Search over strain along [0001] under uniaxial stress for a target minimum direct gap in Al2AsP (P3m1)

The objective was a minimum direct gap of 1.69 eV (tolerance 0.01 eV) for Al2AsP (P3m1), adjusted through the strain along [0001] under uniaxial stress. Runs were done in PySCF 2.15.1 with LDA. Structural relaxation had been done separately, with PBEsol. Runs were restricted to -3, -2, -1 and 0 %.

At 0 %, the initial run yielded 1.83 eV. Since the first run was already at the limit of the range and gave too high a value, the remaining settings all lay in one direction. −2 % was selected next. Result: 1.69 eV. That value lay within the tolerance, and the search was closed.